A crystal with a chosen maximum zone-centre phonon frequency without LO shift from among crystals of space group R-3

Which of 11 crystals of space group R-3 has a maximum zone-centre phonon frequency without LO shift of 641 cm⁻¹, within 20 cm⁻¹? We calculate the maximum zone-centre phonon frequency without LO shift one candidate at a time with PET-OMat-S in UPET. The mean atomic mass is already known for each candidate and is listed below.

| candidate | mean atomic mass (u) |
|---|---|
| Ag2WSnO6 | 61.43 |
| Ba2TaBiS6 | 85.70 |
| CoNiC2O6 | 23.76 |
| Al10CoW | 42.72 |
| Ba2TaPS6 | 67.89 |
| La2VMnO6 | 47.97 |
| Ba2TaAsS6 | 72.29 |
| LiNbO3 | 29.57 |
| Li8NbO6 | 16.29 |
| Zr3CN | 59.94 |
| Ba2TaSbS6 | 76.97 |

Since earlier results for crystals of space group R-3 mostly pair a higher mean atomic mass with a lower maximum zone-centre phonon frequency without LO shift, we choose candidates accordingly.

We start with Ba2TaPS6, which gives 377 cm⁻¹. The value is too low, and La2VMnO6, having a lower mean atomic mass of 47.97 u, is therefore examined. It gives 636 cm⁻¹. With this result the crystal meets the target of 641 cm⁻¹, and we stop after two runs.